Here's the question. We have 12 films that contain silicon. Which one has an ionisation energy of 6.7 eV, within 0.1 eV? We calculate the ionisation energy with PBEsol in GPAW, one candidate at a time.

First, the band gap of each candidate. These come from earlier calculations.

```
candidate,crystal structure,film,band gap (eV)
SiGe4(100),C2/m,"11.5 Å, H-capped",0.908
Si5Se2O8(0001),–,"9 Å, Se at the surface",2.380
Si2GeC(100),Pmn2_1,9.9 Å,0.350
Si5Sn(010),Imm2,"17.8 Å, H-capped",0.416
SiGe4Sn(100),Imm2,"4.1 Å, H-capped",1.459
SiGe3(100),P-4m2,"9.9 Å, H-capped",0.918
SiGeSn2(11-20),R3m,"4.2 Å, H-capped",1.646
Si2N2O(110),–,"9 Å, N at the surface",3.656
CeFeSi(100),P4/nmm,4.0 Å,0.162
Si4GeC3(010),Cm,8.0 Å,0.531
Si3Sn(100),Pmn2_1,"4.0 Å, H-capped",1.926
SiGe2(001),C2/c,"12.9 Å, H-capped",0.767
```

Here is a useful trend. Among films that contain silicon, when the band gap is larger, the ionisation energy is mostly higher too. Earlier results show this. We follow it. Let's begin with SiGe4(100). We get 4.5 eV. Too low. So next we want a larger band gap. That's Si2N2O(110), at 3.656 eV. It gives 6.7 eV. This crystal fits. The search ends here.